Finding the biaxial strain in its plane that gives W2MoTe2Se3S (single layer) the wanted mean nearest-neighbour distance

The question for W2MoTe2Se3S (single layer) is at which biaxial strain in its plane its mean nearest-neighbour distance reaches 2.5484 Å, within 0.0010 Å. I am answering it with PBE calculations in VASP 6.6.1. My runs are restricted to -1.5, -0.75, 0, +0.75 and +1.5 %.

I started at 0 %, which gives 2.5436 Å.

The value so far was too low. Since stretching a crystal usually moves its atoms apart, I moved to +1.5 %, on the side this points to, and obtained 2.5537 Å.

On a linear estimate through the last two runs, the target lies at about +0.71 %. I used +0.75 %, the nearest available, and obtained 2.5485 Å.

This meets the target within the tolerance, so I concluded the search after three runs.